Among 15 films that contain tin, I am looking for one with a work function of 4.07 eV, within 0.03 eV. I calculate the work function one candidate at a time with PBEsol in the unnamed code.

Before choosing, I collected the mean nearest-neighbour distance of each candidate from earlier calculations, as shown in the following table.

```
candidate        crystal structure                              film  mean nearest-neighbour distance (Å)
AgSnBi(10-11)                 R-3m                            11.5 Å                               2.8483
Fe4GeSn3(10-11)                  –            8 Å, Ge at the surface                               2.4853
Ni3Sn4(001)                   C2/m                            15.0 Å                               2.5469
Rh2Sn(010)                    Pnma                             6.3 Å                               2.6191
AuSn4(010)                    Ccce                            11.7 Å                               2.8317
SnBi(001)                     Cmce                             9.7 Å                               3.0762
Si2Ge4Sn3C(100)               Imm2                             8.0 Å                               2.2818
ThCo2Sn2(100)               P4/nmm                             8.8 Å                               2.4920
Ge3Sn3F2(10-10)                  –  11 Å, H-capped, F at the surface                               2.2033
PtSn4(110)                    Ccce                             5.6 Å                               2.6736
FeSn(10-10)                 P6/mmm                            16.5 Å                               2.5820
VCo2Sn(110)                Heusler                             8.4 Å                               2.3846
CuAu2Sn3(10-10)              P-3m1                             3.7 Å                               2.6470
MgNi2Sn(110)               Heusler                            10.8 Å                               2.5779
GeSn(100)                     C2/m                            16.1 Å                               2.7082
```

Among films that contain tin, earlier results show that a larger mean nearest-neighbour distance mostly goes with a smaller work function. I let this guide which candidate to try.

The first candidate is Ni3Sn4(001), with a work function of 4.38 eV.

Since the result is too high, I moved to PtSn4(110), whose mean nearest-neighbour distance is larger at 2.6736 Å. The result is 4.41 eV.

Against the rule of thumb, PtSn4(110) took the result further from the target. The mean nearest-neighbour distance is clearly not the only factor, and the search goes on. Since the result is too high, I moved to AuSn4(010), whose mean nearest-neighbour distance is larger at 2.8317 Å. The result is 4.08 eV.

With this result, I have found the crystal I was looking for, after three runs.